**Search among crystals that contain iron for a target density**

Candidates: 10 crystals that contain iron. Wanted: a density of 5.289 g/cm³, allowing 0.200 g/cm³. Each is calculated in turn with PBE in Quantum ESPRESSO.

Known mean atomic mass for all candidates:

```json
[
  {"candidate": "Li3FeNi3O8", "structure": "R-3m", "mean atomic mass (u)": 25},
  {"candidate": "MnFePd6", "structure": "P4/mmm", "mean atomic mass (u)": 94},
  {"candidate": "FeAl2O4", "structure": "spinel", "mean atomic mass (u)": 25},
  {"candidate": "MnFe3CoNi3", "structure": "P-4m2", "mean atomic mass (u)": 57},
  {"candidate": "AlFe2BiO6", "structure": "R3", "mean atomic mass (u)": 44},
  {"candidate": "V2FeAuO7", "structure": "C2", "mean atomic mass (u)": 42},
  {"candidate": "FeMo3", "structure": "R-3m", "mean atomic mass (u)": 86},
  {"candidate": "VAlFe2", "structure": "Heusler", "mean atomic mass (u)": 47},
  {"candidate": "FePt3", "structure": "P4/mmm", "mean atomic mass (u)": 160},
  {"candidate": "Cr3Ga2Fe3C2", "structure": "P-4m2", "mean atomic mass (u)": 49}
]
```

In earlier results for crystals that contain iron, a higher density was mostly found together with a higher mean atomic mass. This steers the choice.

Started with AlFe2BiO6. Its density comes out at 6.527 g/cm³.

Since the last result is too high, tried Li3FeNi3O8 (a lower mean atomic mass, 25 u) and got 4.613 g/cm³.

Going to a higher mean atomic mass because the value is too low: V2FeAuO7, mean atomic mass 42 u, result 5.282 g/cm³.

This crystal meets the target of 5.289 g/cm³. Search ended after three runs.